### Screening crystals that contain selenium for a target mean nearest-neighbour distance

Which of 9 crystals that contain selenium has a mean nearest-neighbour distance of 2.7996 Å, within 0.0090 Å? The mean nearest-neighbour distance is calculated for one candidate at a time, with rev-vdW-DF2 in VASP 6.6.1.

The candidates and their known mean atomic masses are listed below.

| candidate | mean atomic mass (u) |
|---|---|
| Bi2Sb2Te5Se (Pm) | 138 |
| Sc4Ge2Te5Se3 (R3m) | 86 |
| VReSe4 (P-6m2) | 92 |
| Al2TeSe (P3m1) | 65 |
| Zr3WTe7Se (Pm) | 119 |
| MoSnTeSe3 (P3m1) | 97 |
| ZrHfTaNbSe8 (P2/m) | 98 |
| Al4Se3 (R-3m) | 49 |
| ZrTi2Sn2Se10 (C2/m) | 81 |

We choose candidates using a trend in earlier results for crystals that contain selenium. In these, the mean nearest-neighbour distance is mostly larger when the mean atomic mass is higher.

1. ZrHfTaNbSe8 is the first candidate. It gives 2.6272 Å.
2. Too low. A crystal with a higher mean atomic mass is next. Bi2Sb2Te5Se has 138 u and gives 2.9861 Å.
3. By a linear estimate, the target needs a mean atomic mass of about 117 u. Among the remaining crystals, Zr3WTe7Se is closest at 119 u. Its result is 2.7968 Å.

The value fits the target within the tolerance. The search ends after three runs.